## Searching point defects in crystals that contain indium for a chosen gap between filled and empty levels

Using the unnamed code with HISS, the gap between filled and empty levels is calculated for one candidate at a time, to find which of 10 point defects in crystals that contain indium has a value of 1.8 eV, within 0.2 eV. The following table shows the distance to the site's neighbours of the candidates, which is known from earlier calculations.

```
candidate,crystal structure,defect,mean distance to neighbours (Å)
InAs,zinc blende,6.25% Nb,2.584
CuInS2,I-42d,25% Ga,2.295
In7As4P3,R3,"Si-doped, cell of 28 atoms",2.555
InAgSe2,I-42d,"S-doped, cell of 40 atoms",2.525
Na3InP2O8,C2/m,"N-doped, cell of 42 atoms",1.642
GaIn3Sb4,I-42m,"B-doped, cell of 32 atoms",2.347
In2Si2O7,C2/m,"Ga-doped, cell of 44 atoms",2.011
InCuSe2,I-42d,10% Sb,2.752
In4CdP4S,R3m,"Ge-doped, cell of 40 atoms",2.423
In2S3,R-3c,"Fe-doped, cell of 40 atoms",2.500
```

Earlier results for point defects in crystals that contain indium show that those with a larger distance to the site's neighbours mostly have a lower value of the gap between filled and empty levels. This was used to guide the choice of candidates. Starting with Si-doped In7As4P3, the gap between filled and empty levels comes out as 0.0 eV. The value is too low. The next choice is therefore CuInS2 with 25% Ga, which has a smaller distance to the site's neighbours of 2.295 Å, and its result is 2.1 eV. The last two results give a straight line. The target lies at a distance to the site's neighbours of about 2.332 Å. Of the candidates left, B-doped GaIn3Sb4 is closest (2.347 Å). It gives 0.8 eV. At this point the search has to end. The results so far, read together with the rule we followed, point to a distance to the site's neighbours somewhere between 2.295 Å and 2.347 Å, but there is no candidate left to try in that interval. Of the three runs, the one for CuInS2 with 25% Ga came nearest, giving 2.1 eV.